For TiN (rock salt), we look for the biaxial strain in the (001) plane that brings the density to 5.385 g/cm³, within 0.010 g/cm³. Each setting is calculated with PBE, using VASP. Possible runs are restricted to the settings -1.5, -0.75, 0, +0.75 and +1.5 %.

Starting at -0.75 %, the value comes out as 5.419 g/cm³. So far the result is too high. From physics we know that stretching a crystal usually lowers its density. Following that, the next run is at +0.75 %, which gives 5.296 g/cm³. A straight line through the last two runs reaches the target at about -0.34 %. The nearest available setting is 0 %, which gives 5.357 g/cm³. The search ends without a match. The target 5.385 g/cm³ lies between the results for -0.75 % and 0 %, which are neighbouring settings, but neither result is within the tolerance. The closer one is 0 %, with 5.357 g/cm³. A straight line between the two results reaches the target at about -0.34 %.

The runs made so far are gathered in the following table, in order.

```
strain (%),density (g/cm³)
-0.75,5.419
0.75,5.296
0,5.357
```